Pressure required for a given mean nearest-neighbour distance of Ir (fcc)

This section determines the pressure for which the mean nearest-neighbour distance of Ir (fcc) is 2.6891 Å within 0.0010 Å. All runs use MEAM in LAMMPS 22 Jul 2025. Runs are available at 0, 4, 8 and 12 GPa and at no intermediate or further settings.

At 0 GPa, the first calculation gives 2.7153 Å. So far the result is too high. From physics, pressure usually brings the atoms closer together. Accordingly, 8 GPa was run next, and it gave 2.6969 Å. From the last two runs, a linear estimate gives roughly 11.4 GPa. The next run is therefore at 12 GPa, the nearest possible setting, and gives 2.6884 Å. The result is within the tolerance, which ends the search. In total, three runs were needed.